Let us find the strain along [010] under uniaxial stress at which AlGaIn2S5O (Cm) reaches a minimum direct gap of 0.46 eV, to within 0.01 eV. We try settings one at a time, calculating each with VASP 6.6.1 at the PBEsol level. Only the settings -3.6, -2.4, -1.2 and 0 % are open to us, so we work with these.

The first run, at 0 %, gives 0.72 eV. We began at one end of the range and got a value above the target. The search can only continue in one direction now. Trying −1.2 % gives 0.64 eV.

A linear estimate from the last two runs puts the target at roughly −3.9 %. The nearest setting we can use is −3.6 %, which gives 0.46 eV. This is within the tolerance, so the search ends here.